## Solution: choosing the pressure that gives Ba2TiSnO6 (P4/mmm) its wanted volume per atom

Question: which pressure gives Ba2TiSnO6 (P4/mmm) a volume per atom of 13.029 Å³, within 0.020 Å³? It is answered by runs with r2SCAN in VASP. Runs can be done only at 0, 2, 4 and 6 GPa.

Starting at 0 GPa, the result is 13.468 Å³. The value so far is too high. Since pressure lowers the volume per atom, the next setting is 2 GPa, which gives 13.314 Å³. Drawing a straight line through the last two results puts the target at about 5.7 GPa, so 6 GPa is run next and gives 13.032 Å³. That result is close enough to the target of 13.029 Å³, and the search stops after three runs.

Listed below, in order of execution, are the runs described so far.

```
pressure (GPa)  volume per atom (Å³)
0                             13.468
2                             13.314
6                             13.032
```